This record follows a search through 11 crystals that contain magnesium for a mean nearest-neighbour distance of 2.775 Å, within 0.040 Å. Each candidate is calculated in turn with r2SCAN, using VASP. For all candidates the mean atomic mass is already known. It is listed here.

| candidate | structure | mean atomic mass (u) |
|---|---|---|
| MgCuSb | half-Heusler | 70 |
| Mg7HgTe8 | Pm | 87 |
| MgCdTe2 | P4/mmm | 98 |
| MgCdB4H16 | Cmm2 | 9 |
| MgInBr3 | Pnma | 76 |
| MgCd2S3 | P3m1 | 58 |
| Mg4TiSiO8 | P3m1 | 22 |
| MgCdO2 | P4/nmm | 42 |
| MgGaAu | P-62m | 97 |
| Mg2BeCd2HgS6 | Pm | 56 |
| MgZnAg6 | P4/mmm | 92 |

For crystals that contain magnesium, earlier results suggest that a higher mean atomic mass usually comes with a larger mean nearest-neighbour distance, and the search follows this.

Starting with MgCdB4H16, we obtain 1.292 Å. Since the value falls short of the target, MgCdTe2 was taken next because of its higher mean atomic mass of 98 u. The result is 3.013 Å. From a linear estimate based on the last two results, the target should lie at a mean atomic mass of roughly 86 u. We take Mg7HgTe8, whose mean atomic mass of 87 u is nearest, and get 2.798 Å. This crystal is the one the search was for. It took three runs to find it.